This search looks among 8 films that contain selenium for one whose ionisation energy is 4.934 eV within 0.070 eV, calculating candidates one by one with vdW-DF-C09 in SIESTA 5.4.2. Before these calculations, the structures had been relaxed with PBEsol.

Values of the band gap from earlier calculations are available for all candidates and appear in the table that follows.

| candidate | crystal structure | film | band gap (eV) |
|---|---|---|---|
| Mg2Si2SeO5(100) | – | 12 Å, Se at the surface | 0.8 |
| Pb5Te2Se2S(11-20) | R3m | 6.6 Å | 0.6 |
| Cd5Te2SeS2(11-20) | R3m | 4.3 Å | 2.3 |
| RbLiSe(100) | P4/nmm | 11.4 Å | 2.2 |
| CdPbSeS(11-20) | R3m | 8.2 Å | 1.3 |
| SnPb3Te2Se2(100) | C2/m | 21.6 Å | 0.3 |
| MgZn4Se4S(11-20) | R3m | 4.0 Å | 2.9 |
| MgPbSeC(11-20) | R3m | 3.9 Å | 0.6 |

Among films that contain selenium, a larger band gap has mostly gone with a higher ionisation energy in earlier results, which helped direct the search.

The search starts with Cd5Te2SeS2(11-20), for which the ionisation energy is 5.623 eV. This is too high, so a crystal with a smaller band gap comes next: CdPbSeS(11-20), whose band gap is 1.3 eV. It gives 4.957 eV. That places it within the tolerance, and the search concludes after two runs.